## Search among films that contain copper for a set electron affinity

Using GPAW with local orbitals with PBEsol, we calculate the electron affinity of 9 films that contain copper one by one until one comes to 2.7 eV, within 0.1 eV. Below is the band gap of each candidate, as obtained in earlier calculations.

| candidate | crystal structure | film | band gap (eV) |
|---|---|---|---|
| AlInCu2O4(010) | C2/m | 4.6 Å | 0.43 |
| InCu3O2(0001) | R-3m | 13.0 Å | 0.32 |
| TiCu4S4(001) | I-42m | 20.9 Å | 0.95 |
| GaCuS2(11-20) | P3m1 | 7.5 Å | 0.96 |
| GaCuSe2(110) | I-42d | 4.0 Å | 1.95 |
| CuInS2(110) | I-42d | 5.8 Å | 0.92 |
| AlCuO2(11-20) | P6_3/mmc | 4.3 Å | 1.30 |
| LiCuBrCl(11-20) | P3m1 | 11.6 Å | 2.14 |
| CuBiS2(010) | Pnma | 3.9 Å | 0.57 |

In earlier results for films that contain copper, the band gap and the electron affinity mostly moved in opposite directions, with a larger band gap matching a smaller electron affinity. This informs which candidate comes next.

First, TiCu4S4(001): the result is 4.7 eV. Too high. The next choice is LiCuBrCl(11-20), whose band gap of 2.14 eV is larger, and its result is 2.7 eV. With this, the crystal that was looked for is found.